For NbN (I4_1md), which biaxial strain in the (001) plane gives a band gap of 0.424 eV? Within 0.020 eV is close enough. Calculations with PBEsol in Quantum ESPRESSO 7.5 will tell. We can only run the calculations at -2.4, 0, +1.2 and +2.4 %.

To begin, we take 0 %. This yields 0.243 eV. That is too low. One run cannot show which way to go, so we try a second setting, at +1.2 %. It gives 0.374 eV. The change was in the right direction but too small. At +2.4 %, further along, we get 0.417 eV. The target is met, so the search finishes.